This section describes how I searched for the thickness of a film with (110) faces at which the band gap of HfC (zinc blende) equals 0.33 eV within 0.02 eV, with calculations at the PBEsol level in GPAW. Only 3.5, 7.1, 10.6 and 14.1 Å can be used as settings.

At 10.6 Å, the first calculation yields 0.17 eV.

This is below the target, and a single run does not show which way to go, so I made a second run at 14.1 Å. It gives 0.15 eV.

The change went the wrong way. Turning to the other side, at 7.1 Å, gives 0.33 eV.

The value is within the tolerance, so the search was complete after three runs.